Search over biaxial strain in the (001) plane for Si4Ge3Sn3 (Imm2): the volume per atom should come to 25.07 Å³ within 0.04 Å³. Calculations: PBEsol, SIESTA 5.4.2. Calculations can be done at -1.5, -0.75, 0, +0.75 and +1.5 % only.

First run at 0 %: 25.25 Å³. So far the result is too high. Because stretching a crystal usually gives it more volume, the search moves to −0.75 %. The result there is 25.04 Å³. This meets the target within the tolerance, and no further runs are needed. By interpolation, 25.07 Å³ exactly would fall at about −0.643 %.